This entry looks for an effective hole mass of 0.404 mₑ, to within 0.009 mₑ, among 12 crystals that contain tellurium, calculating one candidate at a time with mBJ in VASP. The geometries used here come from an earlier relaxation with r2SCAN.

The table below collects the minimum direct gap of each candidate, known from previous calculations.

```
candidate      structure  minimum direct gap (eV)
MgZnTe2               Cm                      2.8
AlInAg2Te4           I-4                      1.4
AlGaCu2Te2Se2         C2                      1.2
Cd5TeSe4           I-4m2                      1.7
Cd4Te3Se              Cm                      1.6
CdPb2Te3           P-3m1                      1.3
ZnHgTeSe            P3m1                      0.5
Zn6Te5O             P31m                      1.1
In2TeSe             Fmmm                      0.3
HgCdTe2             P3m1                      0.6
Mg3Zn2CdTe6           Pm                      2.3
Mg2ZnCd2Te5          R3m                      2.1
```

Within crystals that contain tellurium, earlier results mostly pair a larger minimum direct gap with a larger effective hole mass. The selection follows this.

CdPb2Te3 is calculated first and gives 0.423 mₑ. Too high. Next is Zn6Te5O, which has a smaller minimum direct gap (1.1 eV), giving 0.363 mₑ. The linear estimate from the last two results is a minimum direct gap of about 1.2 eV. Of the crystals left, AlGaCu2Te2Se2, at 1.2 eV, is nearest, and it gives 0.405 mₑ. Found it. This crystal meets the tolerance after three runs.